Calculations in SevenNet with SevenNet-l3i5 give the substitution energy of one candidate at a time. The search covers 13 platinum-doped crystals. The target is 2.59 eV, within 0.09 eV.

Each candidate has a known distance to the site's neighbours. These values come from earlier calculations and are listed below.

```
candidate  crystal structure                      defect  mean distance to neighbours (Å)
CoNi4Ru3                P2/m  Pt-doped, cell of 32 atoms                            2.639
Zr2Au                 I4/mmm  Pt-doped, cell of 27 atoms                            3.098
Co2NiS4               spinel  Pt-doped, cell of 28 atoms                            2.300
VFeB2                   Amm2  Pt-doped, cell of 28 atoms                            2.279
NbNiSi          half-Heusler  Pt-doped, cell of 24 atoms                            2.543
Al3Pd2                 P-3m1  Pt-doped, cell of 30 atoms                            2.704
AuIrMo6                 Pm-3  Pt-doped, cell of 32 atoms                            2.797
CoSi2               fluorite  Pt-doped, cell of 24 atoms                            2.533
Mg3Ni20B6              Fm-3m  Pt-doped, cell of 29 atoms                            2.168
HfNi2            cubic Laves  Pt-doped, cell of 24 atoms                            2.547
IrRu                    R-3m  Pt-doped, cell of 32 atoms                            2.732
InAs             zinc blende  Pt-doped, cell of 32 atoms                            2.434
CuPN2                  I-42d  Pt-doped, cell of 32 atoms                            2.208
```

Among platinum-doped crystals, a larger distance to the site's neighbours mostly goes with a lower substitution energy. Earlier results show this. We use it to pick the next candidate.

The search begins with Pt-doped AuIrMo6. It gives -1.06 eV.

This falls short. A smaller distance to the site's neighbours should help, so Pt-doped CuPN2 is tried. Its distance to the site's neighbours is 2.208 Å, its result 2.60 eV.

Close enough. This is the crystal with a result near 2.59 eV, and no more candidates are needed.